The question is which share of In replaced by Ga gives In4SbAs2P (Pmm2) a longitudinal speed of sound of 4.131 km/s, to within 0.030 km/s. I answered it with MACE-MPA-0 calculations in MACE. Runs are only available at 25, 50, 75 and 100 %.

The first run, at 25 %, gives 4.000 km/s. Since the starting run used an extreme setting and fell short, everything left lies on one side of it. 50 % is next and gives 4.141 km/s. This is within the tolerance, and the search is done. Interpolated, the exact value 4.131 km/s falls at about 48.2 %.